GaN (rock salt): setting the in-plane stress by changing the biaxial strain in the (110) plane

This search looks for the biaxial strain in the (110) plane at which the in-plane stress of GaN (rock salt) comes to −4.369 GPa, within 0.800 GPa. Each run uses LDA in CP2K. Only the values -1.5, -0.75, +0.75 and +1.5 % can be sampled in the calculations.

The search begins at +0.75 %, which gives 4.117 GPa. The value so far is too high. We know that more stretching needs more tensile stress. The next run therefore used −0.75 %. It gave −4.334 GPa. This result lies close enough to the target of −4.369 GPa. The search stops after two runs.